## Looking for the pressure that gives K2ZrZnO4 (F-43m) the wanted minimum direct gap

Looking for the pressure that puts the minimum direct gap of K2ZrZnO4 (F-43m) at 2.14 eV to within 0.01 eV, using PBEsol calculations in SIESTA. The available settings are limited to 0, 1.5, 3 and 6 GPa, and the answer must be sought among these.

We started at 1.5 GPa and got 2.19 eV. Too high so far. To see which direction helps, a second run at 3 GPa: 2.23 eV. A straight line through the last two runs hits the target at about -0.4 GPa. The nearest available setting is 0 GPa, which gives 2.14 eV. This falls within the tolerance of the target, and the search ends after three runs.